Which of 12 crystals that contain sulfur has a volume per atom of 22.51 Å³ within 0.60 Å³? Candidates are calculated one at a time with r2SCAN in VASP. The candidates and their known mean atomic mass values are as follows.

```json
[
  {"candidate": "Ba3Se2S", "structure": "Immm", "mean atomic mass (u)": 100.33},
  {"candidate": "KNaH2SeS", "structure": "Pm", "mean atomic mass (u)": 29.19},
  {"candidate": "Cd6Te5S", "structure": "P-4m2", "mean atomic mass (u)": 112.04},
  {"candidate": "Si2Sn2Se7S", "structure": "P1", "mean atomic mass (u)": 73.20},
  {"candidate": "HgPt2S3", "structure": "P-3m1", "mean atomic mass (u)": 114.49},
  {"candidate": "Zn5Cd3S8", "structure": "P3m1", "mean atomic mass (u)": 57.54},
  {"candidate": "CdZnS2", "structure": "Pmmm", "mean atomic mass (u)": 60.48},
  {"candidate": "BaTiS3", "structure": "P6_3/mmc", "mean atomic mass (u)": 56.28},
  {"candidate": "Sn2Pb4Te4SeS", "structure": "Cm", "mean atomic mass (u)": 140.64},
  {"candidate": "Zn3BeS4", "structure": "R3m", "mean atomic mass (u)": 41.67},
  {"candidate": "Cd3SeS2", "structure": "P3m1", "mean atomic mass (u)": 80.05},
  {"candidate": "Zn4CdSe3S2", "structure": "R3m", "mean atomic mass (u)": 67.50}
]
```

Earlier results for crystals that contain sulfur show that a higher mean atomic mass mostly goes with a larger volume per atom. This guides the choice among crystals that contain sulfur.

1. Starting with Sn2Pb4Te4SeS, the calculated volume per atom is 32.30 Å³.
2. Since the value exceeds the target, Cd3SeS2 is chosen next for its lower mean atomic mass of 80.05 u. Result: 26.57 Å³.
3. By a linear estimate from the last two results, the target lies at a mean atomic mass near 37.12 u. Zn3BeS4, at 41.67 u, is the closest remaining candidate and gives 18.30 Å³.
4. Joining the last two results by a straight line gives a mean atomic mass of roughly 61.21 u for the target. The closest candidate left is CdZnS2, with 60.48 u. It gives 18.32 Å³.
5. Since the value falls short of the target, Si2Sn2Se7S is chosen next for its higher mean atomic mass of 73.20 u. Result: 29.02 Å³.
6. A straight line through the last two results places the target at a mean atomic mass of about 65.46 u. Of the remaining candidates, Zn4CdSe3S2 is nearest, at 67.50 u, and gives 22.59 Å³.

This crystal meets the target of 22.51 Å³ within tolerance. The search ends after six runs.